Among 10 crystals of space group P4/mmm, which one has a density of 3.658 g/cm³, within 0.300 g/cm³? We calculate the density one candidate at a time with AM05 in VASP.

Each candidate's mean atomic mass is already available, as listed here:

```
candidate   mean atomic mass (u)
Li2TiMoO6                     25
In2Co                         96
In2Ir                        141
ZrHfN2                        74
RbSr3AsSe2                    83
SrCaO2                        40
Fe3Co2Ni                      57
PdRh                         105
In2Rh                        111
Ba2ZrSnO6                     58
```

Among earlier results for crystals of space group P4/mmm, those with a higher mean atomic mass mostly have a higher density, so that is what guides the choice here.

The first calculation is for ZrHfN2, and the result is 10.731 g/cm³. The result is too high, so a crystal with a lower mean atomic mass comes next: Li2TiMoO6, with a mean atomic mass of 25 u. It gives 3.753 g/cm³. This is the one we wanted, and the search ends after two runs.